Finding the biaxial strain in the (001) plane at which Zr2TiMoN4 (I-4m2) reaches a target density

To answer at which biaxial strain in the (001) plane the density of Zr2TiMoN4 (I-4m2) reaches 7.19 g/cm³ within 0.02 g/cm³, runs with PET-OMAD-S in UPET are carried out. Within this work, runs are possible at -2, -1, 0, +1 and +2 % and at no other settings.

First, -2 % is tried, giving 7.66 g/cm³. It is known that stretching a crystal usually lowers its density. With the present value too high, the next run therefore uses 0 %, which yields 7.42 g/cm³. The last two runs, joined by a straight line, place the target at about +1.9 %. At +2 %, the nearest setting to that, the result is 7.18 g/cm³. Since this result is close enough to the target of 7.19 g/cm³, the search ends.